Take AlBN2 (P3m1). Which biaxial strain in the (10-10) plane gives it a band gap of 4.18 eV, to within 0.02 eV? We'll find out by running PBEsol in VASP 6.6.1. We can't pick any setting we like. We can run at -2.4, -1.2, 0, +1.2 and +2.4 %, and only there.

We start at 0 %. That gives 4.04 eV.

The value is too low. To see which way it moves, we need a second run. At −1.2 % it's 4.10 eV.

Draw a straight line through the last two runs. It hits the target at about −2.8 %. The nearest setting we can use is −2.4 %. There we get 4.17 eV.

That is inside the tolerance. We end the search after three runs.